### Tuning the volume per atom of Al3P2N (C222) through the strain along [100] under uniaxial stress

To find the strain along [100] under uniaxial stress at which Al3P2N (C222) has a volume per atom of 16.382 Å³, within 0.010 Å³, a series of PBEsol calculations was run in VASP. Only the settings -2, -1, 0, +1 and +2 % were available for the runs.

At 0 %, the first calculation gives a value of 16.439 Å³. At this point the result is too high. It is known that stretching a crystal usually gives it more volume. This points the search toward -2 %, where the value is 16.335 Å³. A linear estimate from the last two results places the target near -1.1 %, so the next run is at -1 %, the closest available setting. It yields 16.386 Å³. This is within the tolerance of the target, so the search ends here.